The aim is to identify, among 14 crystals that contain indium, a crystal whose band gap is 1.0 eV within 0.1 eV. Candidates are calculated sequentially with LDA, using CP2K. Known values of the mean atomic mass are available for all candidates and are given in the following table.

<table>
<tr><th>candidate</th><th>structure</th><th>mean atomic mass (u)</th></tr>
<tr><td>Sc2GaInO6</td><td>R-3</td><td>37.04</td></tr>
<tr><td>AlInSbN</td><td>Cm</td><td>69.39</td></tr>
<tr><td>InBi</td><td>zinc blende</td><td>161.90</td></tr>
<tr><td>InAlSb2</td><td>Pmn2_1</td><td>96.33</td></tr>
<tr><td>Al3InN4</td><td>Amm2</td><td>31.47</td></tr>
<tr><td>InB2N3</td><td>P6_3/mcm</td><td>29.74</td></tr>
<tr><td>AlIn4P5</td><td>R3m</td><td>64.11</td></tr>
<tr><td>AlGaIn3P5</td><td>Cm</td><td>59.60</td></tr>
<tr><td>InBSbP</td><td>Pmm2</td><td>69.59</td></tr>
<tr><td>InGe</td><td>zinc blende</td><td>93.72</td></tr>
<tr><td>Y2Sc3InN6</td><td>C2/m</td><td>42.63</td></tr>
<tr><td>InB3As2N2</td><td>R3m</td><td>40.64</td></tr>
<tr><td>ScGaInN3</td><td>Cm</td><td>45.25</td></tr>
<tr><td>ZnAlInO4</td><td>R3m</td><td>38.74</td></tr>
</table>

Within crystals that contain indium, earlier results associate a higher mean atomic mass mostly with a smaller band gap, which guides the choice.

The first candidate is ZnAlInO4, with a calculated band gap of 1.9 eV.

This is above the target, so a crystal with a higher mean atomic mass is taken next: AlInSbN, with a mean atomic mass of 69.39 u. It gives 0.0 eV.

From the last two results, a linear estimate locates the target at a mean atomic mass of about 53.26 u. AlGaIn3P5, at 59.60 u, is the closest candidate left and gives 1.0 eV.

The value is within the tolerance of the target, so this is the crystal that was looked for, and three runs were needed.